Control of electronic permittivity in BeS (zinc blende) by share of S replaced by Te

For BeS (zinc blende), the share of S replaced by Te is sought at which the electronic permittivity equals 7.425 to within 0.040. Each run uses PBEsol in VASP. The available settings are limited to 0, 16.7, 66.7, 83.3 and 100 %.

At 16.7 %, the first run yields 5.900. The result is too low. With only one point the direction is unknown, so the next run is at 66.7 %, giving 7.130.

A straight line through the two latest runs meets the target at roughly 79 %. The next run is therefore at 83.3 %, the nearest available setting, giving 7.346. Moving further in the same direction, to 100 %, gives 7.540. No setting meets the target. The target lies between the results for the neighbouring settings 83.3 % and 100 %, but neither is within the tolerance. The closest is 83.3 %, with 7.346. Linear interpolation between the two results reaches 7.425 at about 90 %.